### Screening films with (001) faces for a specified ionisation energy

Among 8 films with (001) faces, an ionisation energy of 9.7 eV, within 0.2 eV, is sought. Each candidate is calculated in turn with HSE06@PBE in GPAW. The structures used here were relaxed with r2SCAN in advance. The table gives the band gap of every candidate from earlier calculations.

| candidate | crystal structure | film | band gap (eV) |
|---|---|---|---|
| PbF2(001) | P4_12_12 | 10.0 Å | 5.2 |
| MgF2(001) | rutile | 7.5 Å | 8.1 |
| NaH(001) | rock salt | 12.0 Å | 4.1 |
| Al4GeO8(001) | C2/m | 22.8 Å | 4.0 |
| Li9Bi2Sb(001) | Immm | 14.0 Å | 1.3 |
| BiPO4(001) | Cmcm | 3.6 Å | 4.6 |
| CaMoO4(001) | I4_1/a | 11.3 Å | 5.2 |
| Sr2PdO3(001) | Immm | 19.1 Å | 2.0 |

Within films with (001) faces, earlier results show band gap and ionisation energy mostly rising together, a larger band gap with a higher ionisation energy. This guides the search. NaH(001) is calculated first and gives 4.9 eV. The value lies below the target, so MgF2(001) is chosen for its larger band gap, 8.1 eV. It yields 9.6 eV. This meets the target within the tolerance, so the search ends here with this crystal.